**Search for a target band gap among films that contain aluminium**

The aim is to find, among 10 films that contain aluminium, a crystal whose band gap equals 2.2 eV to within 0.1 eV. Candidates are evaluated successively by PBE calculations with the unnamed code.

The following table gives the mean nearest-neighbour distance of the candidates, taken from previous calculations.

| candidate | crystal structure | film | mean nearest-neighbour distance (Å) |
|---|---|---|---|
| TiAlCu2(110) | P4mm | 6.2 Å | 2.50 |
| AlAs(10-10) | wurtzite | 10.4 Å | 2.44 |
| AlInCu2O4(10-10) | P-3m1 | 10.8 Å | 1.90 |
| Al5Cu3Rh2(010) | Cm | 6.1 Å | 2.48 |
| ScAl2InO6(001) | P2_1/c | 5.1 Å | 1.86 |
| Al2BiAs(11-20) | P3m1 | 12.8 Å | 2.54 |
| Al2Ga2InAs2P3(010) | Cm | 8.0 Å | 2.40 |
| Al4Cu3(100) | C2/m | 8.7 Å | 2.59 |
| AlCu(001) | C2/m | 21.6 Å | 2.52 |
| Li5Al4(11-20) | P-3m1 | 8.9 Å | 2.70 |

Earlier results for films that contain aluminium show that those with a larger mean nearest-neighbour distance mostly have a smaller band gap. This tendency guides the choice of candidates.

1. The search starts with AlInCu2O4(10-10), which gives 0.4 eV.
2. This result is too low, so a crystal with a smaller mean nearest-neighbour distance is chosen next: ScAl2InO6(001), with a mean nearest-neighbour distance of 1.86 Å. It gives 2.2 eV.

This identifies the crystal sought, and no further candidates need to be examined.